## Matching a set effective electron mass among crystals that contain tin

Target: an effective electron mass of 0.82 mₑ, within 0.03 mₑ, among 14 crystals that contain tin. Calculations run one candidate at a time, with PBEsol in Quantum ESPRESSO.

Known minimum direct gap of the candidates, taken from earlier calculations:

```
candidate     structure  minimum direct gap (eV)
Sn2Pb4Bi2O13       Imm2                     1.35
ZnSn2O5            Cmcm                     1.15
SiGeSn2O8          Imm2                     1.68
HfSnO4             P2/c                     3.42
Li8GeSnO8          Amm2                     3.24
Si2SnPbO8          Cmmm                     0.96
MgSnO2           P2_1/m                     2.30
ZrTi2SnO8           I-4                     2.46
ZnSnO3           Pca2_1                     0.71
Mg4SiSnO8          P3m1                     2.96
SiSn3C4           P-43m                     1.72
BaSrTiSnO6         Pmmm                     2.95
Cd2SiSnP4           I-4                     1.15
Al2SnO5            Pnma                     2.58
```

Guide for the choice: in earlier results for crystals that contain tin, minimum direct gap and effective electron mass mostly rise together, a larger minimum direct gap with a larger effective electron mass.

A first calculation for ZrTi2SnO8 gives 1.17 mₑ. Since the value is too high, ZnSn2O5 is tried next for its smaller minimum direct gap of 1.15 eV. It gives 0.21 mₑ. The last two results give a linear estimate of about 1.98 eV for the minimum direct gap. Among the remaining crystals SiSn3C4 is closest, at 1.72 eV. It gives 0.55 mₑ. Following a straight line through the last two results, a minimum direct gap of about 2.17 eV should fit. MgSnO2, with 2.30 eV, is the nearest remaining and gives 0.64 mₑ. Search closed without a match. The results so far and the search rule put the wanted minimum direct gap between 2.30 eV and 2.46 eV, but no untried candidate falls in that range. Closest: MgSnO2, at 0.64 mₑ.